Using PBE in CP2K 2026.2, the formation energy of 8 crystals that contain tungsten is calculated one at a time until one comes to -0.4197 eV/atom, within 0.0400 eV/atom.

Below, each candidate is listed with its mean atomic mass, which was known beforehand.

| candidate | structure | mean atomic mass (u) |
|---|---|---|
| Ta2WSi4Ge2 | C2 | 89.3 |
| W2MoO9 | P-3m1 | 50.6 |
| Hf2WMoN4 | P-6m2 | 86.6 |
| RuWGe2 | Heusler | 107.5 |
| Ta3WN4 | P2/m | 97.8 |
| CrWP2 | P3m1 | 74.4 |
| Ta2W2Si7Ge | Pm | 83.2 |
| VW2Ge6 | C2/m | 94.9 |

Among crystals that contain tungsten, a higher mean atomic mass has mostly gone with a higher formation energy in earlier results. That helped decide which candidate to try.

The first candidate was RuWGe2, with a formation energy of 0.2554 eV/atom.

Too high, so the search moved to a lower mean atomic mass. The next candidate, Ta2WSi4Ge2 with 89.3 u, gave -0.2852 eV/atom.

The linear estimate from the last two results is a mean atomic mass of about 84.8 u. The remaining candidate nearest to that is Ta2W2Si7Ge, at 83.2 u, and it gave -0.3287 eV/atom.

A straight line through the last two results puts the target at a mean atomic mass of about 70.4 u. Of the candidates left, CrWP2 comes nearest, at 74.4 u, and it gave -0.4427 eV/atom.

That matches the target of -0.4197 eV/atom within the tolerance, so this is the crystal I was looking for. It took four runs to find it.